Biaxial strain in the (0001) plane as a control on the mean nearest-neighbour distance of CaAgGe (P-62m)

This section traces a search for the biaxial strain in the (0001) plane at which the mean nearest-neighbour distance of CaAgGe (P-62m) equals 2.8693 Å, within 0.0020 Å, based on rSCAN calculations performed in VASP 6.6.1. Calculations are available only at the following settings: 0, +0.5, +1 and +1.5 %.

A first calculation at 0 % gives a value of 2.8494 Å. The current value is too low, and the physics offers a clear guide here: stretching a crystal usually moves its atoms apart. Following this, the search turns to +0.5 %, where the value is 2.8617 Å. Fitting a straight line to the last two results gives an estimate of about +0.81 %. The nearest available choice is +1 %, where the calculation returns 2.8700 Å. This meets the target of 2.8693 Å within the tolerance, which concludes the search after three runs.